At which share of Si replaced by Ge does the lattice parameter c of Si3Sn (P3m1) reach 6.67 Å, within 0.01 Å? Calculations with LDA in CP2K answer this. The data set covers 0, 33.3, 66.7 and 100 % and no other settings.

At 100 %, the first run gives 6.77 Å. The first run used a setting at one end of the range. Its result was too high. Only settings on one side are left. The next run uses 66.7 % and gives 6.71 Å. The last two runs give a linear estimate of about 44 %. The next run is at 33.3 %, the nearest available setting. It gives 6.65 Å. No available setting works. 33.3 % gives a result on one side of 6.67 Å and 66.7 % on the other. They are neighbours. Both miss the tolerance. The nearest result is 6.65 Å, from 33.3 %. Interpolating between the two gives about 44 %.

Below is the full list of runs, in the order they were made.

\begin{tabular}{lr}
\hline
share replaced (\%) & c (Å) \\
\hline
100 & 6.77 \\
66.7 & 6.71 \\
33.3 & 6.65 \\
\hline
\end{tabular}